The density of TiNiSi2 (P4/mmm) should come to 5.460 g/cm³, within 0.004 g/cm³. Runs with PBEsol in the unnamed plane-wave code search for the biaxial strain in the (010) plane that gives it. Runs are possible only at -0.75, 0, +0.75 and +1.5 %.

The search starts at 0 %, which gives 5.435 g/cm³. The value so far is too low. Since stretching a crystal usually lowers its density, the next run uses -0.75 %, which gives 5.458 g/cm³. With this result inside the tolerance, the search is complete.